## Finding the strain along [0001] under uniaxial stress that gives CrSi2 (P6_422) the wanted density

Using PET-OMat-S+D3(BJ) in UPET 0.3.1, we looked for the strain along [0001] under uniaxial stress at which the density of CrSi2 (P6_422) comes to 5.26 g/cm³, allowing a deviation of 0.01 g/cm³. The available runs are restricted to -1.2, 0, +1.2 and +2.4 %, and intermediate settings were not computed.

Starting at 0 %, we obtain 5.23 g/cm³. So far the result is too low. Because stretching a crystal usually lowers its density, the search continued with −1.2 % and obtained 5.26 g/cm³. This is within the tolerance, which ends the search after two runs.